### Locating a crystal with a chosen minimum direct gap among crystals that contain phosphorus

Among 11 crystals that contain phosphorus, we look for one with a minimum direct gap of 1.822 eV, within 0.070 eV, calculating the minimum direct gap with r2SCAN+D3(BJ) in GPAW 26.7.0 for one candidate at a time. We used structures that had previously been relaxed with r2SCAN. For guidance we list the known mean atomic mass of each candidate:

<table>
<tr><th>candidate</th><th>mean atomic mass (u)</th></tr>
<tr><td>BP (zinc blende)</td><td>20.89</td></tr>
<tr><td>In3AsP2 (Cm)</td><td>80.22</td></tr>
<tr><td>Al5As3P2 (Imm2)</td><td>42.16</td></tr>
<tr><td>Ga5As2P3 (C2)</td><td>59.14</td></tr>
<tr><td>Al3AsP2 (Cm)</td><td>36.30</td></tr>
<tr><td>In2AsP (R3m)</td><td>83.88</td></tr>
<tr><td>Ga5InP6 (P3m1)</td><td>54.11</td></tr>
<tr><td>Mg3P2 (P-3m1)</td><td>26.97</td></tr>
<tr><td>Al2GaAsP2 (I-4m2)</td><td>43.43</td></tr>
<tr><td>AlGa2In3P6 (Cm)</td><td>58.06</td></tr>
<tr><td>Al2BAsP2 (I-4m2)</td><td>33.61</td></tr>
</table>

For crystals that contain phosphorus, earlier results indicate that the minimum direct gap is mostly smaller where the mean atomic mass is higher. We rely on this when choosing candidates.

The first candidate is BP, with a minimum direct gap of 3.603 eV. This is too high, so we turn to a crystal with a higher mean atomic mass: Ga5As2P3, whose mean atomic mass is 59.14 u. It gives 1.836 eV. The result falls within the tolerance, so this is the crystal the search was after.